Which of 13 crystals of space group P-43m has a longitudinal speed of sound of 5.1 km/s, within 0.2 km/s? The longitudinal speed of sound is calculated with PBEsol in Quantum ESPRESSO, one candidate at a time. The table lists the mean nearest-neighbour distance of every candidate, taken from earlier calculations.

| candidate | mean nearest-neighbour distance (Å) |
|---|---|
| Al3BN4 | 1.735 |
| Li4Zn4PN3 | 2.177 |
| Al4Sb3P | 2.514 |
| Al4PN3 | 1.992 |
| AlB3N4 | 1.637 |
| CaZn3O4 | 2.012 |
| Al3BP4 | 2.160 |
| Cd4Se3S | 2.577 |
| Li4Al4SiGe3 | 2.561 |
| Ga3BP4 | 2.151 |
| In3BP4 | 2.228 |
| Ga3AlN4 | 1.916 |
| Al4As3P | 2.414 |

For crystals of space group P-43m, earlier results link a larger mean nearest-neighbour distance to a lower longitudinal speed of sound in most cases. Candidates are chosen with this in mind. The search starts with Li4Zn4PN3, which gives 6.4 km/s. This is too high, so the next candidate has a larger mean nearest-neighbour distance: Al4As3P, with 2.414 Å. It gives 6.2 km/s. Above target, so the next candidate is Al4Sb3P, with a larger mean nearest-neighbour distance of 2.514 Å. It gives 5.1 km/s. This matches 5.1 km/s within the tolerance. The search ends here.